For Zn2SiSnO6 (R3), where does the volume per atom hit 10.067 Å³, to within 0.020 Å³, as we vary the biaxial strain in the (11-20) plane? We find out with PET-MAD-S 1.6 in UPET. We're limited here, because the only settings available for a run are 0, +1, +2 and +3 %.

Beginning at 0 %, the result is 9.815 Å³. What we have so far is too low. Physics helps here: stretching a crystal usually gives it more volume. Following that, the next setting is +1 %, and it gives 9.939 Å³. Following a straight line through the last two results lands us near +2.0 %. Running at the closest setting, +2 %, we get 10.062 Å³. So we have hit the target of 10.067 Å³ within the tolerance, and it took three runs in total.